This section determines the biaxial strain in the (0001) plane for which the strain normal to the plane of ZnCdHgS3 (P3m1) is 0.74 % within 0.10 %. All runs use PBE in VASP. Runs are available at -2, -1, +1 and +2 % and at no intermediate or further settings.

At +1 %, the first calculation gives -0.74 %. The result so far is too low. Since a crystal that is stretched in a plane usually gets thinner across it, the next run used -2 %, which gave 1.52 %. From the last two runs, a linear estimate gives roughly -1.0 %. The next run is therefore at -1 %, the nearest possible setting, and gives 0.75 %. This meets the target within the tolerance. The search stops here, with three runs made in total.

For reference, the runs described above are collected in the table below in the order in which they were made.

| strain (%) | normal strain (%) |
|---|---|
| 1 | -0.74 |
| -2 | 1.52 |
| -1 | 0.75 |